We ask at which biaxial strain in the (11-20) plane the maximum zone-centre phonon frequency without LO shift of SiGe3 (R3m) reaches 392 cm⁻¹, within 2 cm⁻¹. PBE calculations in CP2K 2026.2 answer this. Calculations are available only at -2.4, -1.2, 0, +1.2 and +2.4 %.

A first run at 0 % yields 382 cm⁻¹. Too low so far. With one run, the way is unclear. We test -1.2 %, which gives 393 cm⁻¹. The tolerance is met, and the search ends here.